## Finding the share of N replaced by C that gives HfN (rock salt) a target lattice parameter a

We look for the share of N replaced by C at which HfN (rock salt) has a lattice parameter a of 4.589 Å, within 0.006 Å, using PET-OMat-S calculations in UPET 0.3.1. Calculations are available only at the following settings: 0, 25, 50, 75 and 100 %.

Starting at 75 %, the run gives 4.617 Å.

The value is above the target, but the direction is not yet known, so we try 100 %. This gives 4.644 Å.

From the last two runs, a linear estimate gives about 49 %. The closest available setting, 50 %, yields 4.591 Å.

Here the result meets the tolerance, and the search ends.